## Locating a target volume per atom among crystals of space group Cmcm

Among 12 crystals of space group Cmcm, one with a volume per atom of 15.9 Å³, within 0.3 Å³, is sought. Candidates are calculated one at a time with HSE06 in the unnamed plane-wave code. The mean atomic mass of each candidate is already known and is listed below.

| candidate | mean atomic mass (u) |
|---|---|
| VSi2 | 35.7 |
| NaBF4 | 18.3 |
| ZrSn2 | 109.5 |
| AlCu2 | 51.4 |
| ZrCu2 | 72.8 |
| NiC | 35.4 |
| MoSi2 | 50.7 |
| ZrSi2 | 49.1 |
| Ti2W | 93.2 |
| MoB | 53.4 |
| TiV2C | 40.4 |
| Hf3AlN | 115.3 |

Earlier results for crystals of space group Cmcm show that those with a higher mean atomic mass mostly have a larger volume per atom. The choice of candidate follows this rule.

The first candidate is TiV2C, with a volume per atom of 11.3 Å³.

The result is too low, which points to a higher mean atomic mass. The next candidate is therefore ZrCu2, with a mean atomic mass of 72.8 u, and it gives 15.9 Å³.

The result meets the target of 15.9 Å³ within the tolerance, so this is the crystal sought.